Aim: find the biaxial strain in the (100) plane at which W2MoSi6 (C222) has an in-plane stress of -9.8 GPa, within 2.0 GPa. The runs use PBEsol in the unnamed plane-wave code. Runs can only be done at -2.4, -1.2, +1.2 and +2.4 %. Nothing in between is available.

We begin at +1.2 %, which gives 6.0 GPa. -1.2 % was chosen next because more stretching needs more tensile stress and the last value was too high. It comes out at -6.8 GPa.

That step helped but fell short, and the next run goes on to -2.4 %. Result: -14.4 GPa. Search ends without a match. The target of -9.8 GPa falls between the results for -2.4 % and -1.2 %, adjacent settings, and both miss by more than the tolerance. Best available: -1.2 %, giving -6.8 GPa. Linear interpolation puts the target at roughly -1.7 %.